### Fermi velocity of YS (rock salt) as a function of pressure

The goal is a Fermi velocity of 9.02 ×10⁵ m/s for YS (rock salt), within 0.01 ×10⁵ m/s. The setting varied is the pressure. Calculations use PBE in CP2K 2026.2. Runs are possible only at the following settings: 0, 0.5, 1 and 1.5 GPa.

A first calculation is made at 0 GPa. It returns 8.98 ×10⁵ m/s. An extreme setting was used first. Its result is too low. This leaves the settings on one side only. The workflow selects 1 GPa from them and obtains 9.07 ×10⁵ m/s. A straight line through the last two runs reaches the target at about 0.44 GPa. The nearest available setting is 0.5 GPa. The run at 0.5 GPa gives 9.02 ×10⁵ m/s. The target of 9.02 ×10⁵ m/s is reached within the tolerance. The search stops after three runs.